# Finding the strain along the line at right angles to a shortest lattice vector under uniaxial stress that gives GaInS2 (single layer) a chosen band gap

At what strain along the line at right angles to a shortest lattice vector under uniaxial stress does the band gap of GaInS2 (single layer) reach 1.672 eV, to within 0.020 eV? We answer this with calculations using PBEsol in VASP 6.6.1. We can carry out runs at -1.5, 0, +1.5 and +3 % and at no other settings.

The search opens with a run at +1.5 %, which gives 1.818 eV.

The value is too high, but from one run we cannot tell the direction. So we try 0 %, which gives 1.947 eV.

Drawing a straight line through the last two results, we expect the target at roughly +3.2 %. We run at +3 %, the closest available setting, and obtain 1.685 eV.

We have our answer: +3 %, giving 1.685 eV. It took three runs to get there.

To keep track of the procedure, the table below shows every run in turn, from the first to the last.

```
strain (%)  band gap (eV)
1.5                 1.818
0                   1.947
3                   1.685
```